**Finding the biaxial strain in the (0001) plane that gives Nb2WC3 (P-3m1) a chosen in-plane stress**

The aim here is an in-plane stress of 11.52 GPa for Nb2WC3 (P-3m1), to within 1.00 GPa, by adjusting the biaxial strain in the (0001) plane. Each trial is a calculation with PBE in VASP. Only the following settings can be computed: -2, -1, +1 and +2 %.

The search opens at −2 %, with a result of −11.80 GPa. The value so far is too low. Since more stretching needs more tensile stress, the next setting to try is −1 %, on the side this points to. It gives −5.83 GPa. Drawing a straight line through the two most recent results points to about +1.9 %. We take the closest setting, +2 %, and get 11.11 GPa. This result is within the tolerance, which brings the search to an end.